# Identification of a crystal of prescribed electronic permittivity among crystals that contain nitrogen

The task is to find, among 8 crystals that contain nitrogen, one whose electronic permittivity equals 9.69 within 0.20. Each candidate is calculated in turn with Quantum ESPRESSO at the PBE level. The geometries used here had been relaxed with PBEsol.

The table below lists the candidates together with their band gap, as obtained in earlier calculations.

```
candidate          band gap (eV)
Ca2HN (P-3m1)               1.73
NaNO2 (Imm2)                2.44
YInN2 (R-3m)                1.72
YScGaN3 (P3m1)              0.81
AlBN2 (Pmc2_1)              4.08
Si2GeN4 (spinel)            3.22
GaAlN2 (P-4m2)              2.87
AlN (zinc blende)           3.31
```

Earlier results for crystals that contain nitrogen show that a larger band gap mostly goes with a lower electronic permittivity. This is used to guide the choice of candidates.

For Ca2HN, the first candidate, an electronic permittivity of 5.45 is calculated. Since the result is too low, a smaller band gap is required. The candidate YScGaN3 (0.81 eV) gives 9.58. For YScGaN3, 9.58 is found, which satisfies the target. In all, two runs were required.